Candidates are calculated one after another until one has a mean nearest-neighbour distance of 1.9842 Å, within 0.0200 Å. The pool holds 12 crystals of space group Imm2 that contain oxygen. The method is SevenNet-l3i5 in SevenNet 0.13.0.

The mean atomic mass of each candidate is already known. The table lists it.

| candidate | mean atomic mass (u) |
|---|---|
| HfAl2PbO6 | 53.6 |
| HfSi2GeO8 | 36.3 |
| SrCaRu2O6 | 42.6 |
| SrRu2PbO6 | 59.3 |
| Al4AgAu3O8 | 58.4 |
| Na3PN2O6 | 18.7 |
| ZrNbSnPbO6 | 60.6 |
| Na2LiN3O6 | 15.9 |
| SrCaNb2O6 | 41.0 |
| HfIn2Cu2SnO8 | 55.9 |
| Hf2TiSiO8 | 46.7 |
| SrCaTa2O6 | 58.6 |

The choice of candidate follows a rule for crystals of space group Imm2 that contain oxygen. In earlier results, a higher mean atomic mass mostly came with a larger mean nearest-neighbour distance.

First, Na2LiN3O6 is calculated. It gives 1.5528 Å. A result that is too low calls for a higher mean atomic mass. The candidate Hf2TiSiO8 has 46.7 u. It yields 1.8918 Å. The linear estimate from the last two results is a mean atomic mass of roughly 55.1 u. HfIn2Cu2SnO8, with 55.9 u, is the closest of those left, and its result is 2.0591 Å. The last two results, joined by a straight line, suggest a mean atomic mass of about 51.8 u. Among those left, HfAl2PbO6 (53.6 u) is closest, and it gives 1.9737 Å. This crystal meets the target of 1.9842 Å. The search ends here.